**Searching crystals of space group C2/m for a target minimum direct gap**

In this example we had 11 crystals of space group C2/m and wanted to find one with a minimum direct gap of 1.75 eV, within 0.10 eV. We calculated the minimum direct gap with SCAN in VASP, one candidate at a time. Before these calculations, the crystal structures had been relaxed with PBEsol.

Before starting, we collected the known mean atomic mass of each candidate in a table.

| candidate | mean atomic mass (u) |
|---|---|
| Ba4P2ClF | 83.2 |
| K4NiPdAs4 | 62.1 |
| Si3SnO8 | 27.6 |
| Sc5InN6 | 35.3 |
| Ba2GePbF12 | 48.9 |
| Pb2SeS | 131.4 |
| ScGaO3 | 32.5 |
| Y2Si2O7 | 31.5 |
| Al5InN6 | 27.8 |
| HfSi3O8 | 32.6 |
| Si3CO8 | 18.7 |

Among crystals of space group C2/m, a higher mean atomic mass had mostly gone together with a smaller minimum direct gap in earlier results. This pattern helped us decide which candidate to try.

1. The first candidate was Al5InN6, and its minimum direct gap came out as 4.07 eV.
2. We were above the target. Following the rule of thumb, we tried K4NiPdAs4, whose mean atomic mass of 62.1 u is higher. The result was 0.54 eV.
3. From a linear estimate through the last two points, the target lay near a mean atomic mass of 50.3 u. The nearest candidate left was Ba2GePbF12, with 48.9 u. Its result was 3.87 eV.

This search did not find a crystal, and it is worth seeing why it stopped. The results so far, read through the search rule, placed the wanted mean atomic mass between 48.9 u and 62.1 u, and no untried candidate lay in that range. The closest one was K4NiPdAs4, with 0.54 eV. In total the search took three runs.